**Finding the share of Ni replaced by Pd that gives FeCo2Ni5 (Pm) the wanted Young's modulus**

We want to find the share of Ni replaced by Pd at which FeCo2Ni5 (Pm) has a Young's modulus of 163.44 GPa, give or take 4.00 GPa. To find it, we run MACE-MPA-0 in MACE 0.3.16. Runs exist for 0, 40, 60, 80 and 100 %. Those are the only settings we can pick from.

We start at 80 % and get 189.47 GPa. That's over the target, and a single run doesn't show the direction. So we try 40 %, and that gives 227.04 GPa.

We moved away from the target, so the next run is on the other side, at 100 %, giving 164.73 GPa. This is close enough to the target of 163.44 GPa, and we can stop.